At what pressure does the density of Ga2PN (P-4m2) reach 5.120 g/cm³, within 0.020 g/cm³? Calculations with PBE in the unnamed plane-wave code were used to find out. Bear in mind that we can only look at 0, 2, 4 and 8 GPa, since those are the settings for which runs can be done here.

The search begins at 0 GPa, which gives 4.797 g/cm³. The value so far is too low. Since pressure raises the density, the next setting to try is 4 GPa, which gives 4.965 g/cm³. From the last two runs, a linear estimate places the target at about 7.7 GPa. At 8 GPa, the closest available setting, the result is 5.117 g/cm³. The run at 8 GPa gives 5.117 g/cm³, which lies within tolerance of the target, so the search stops after three runs.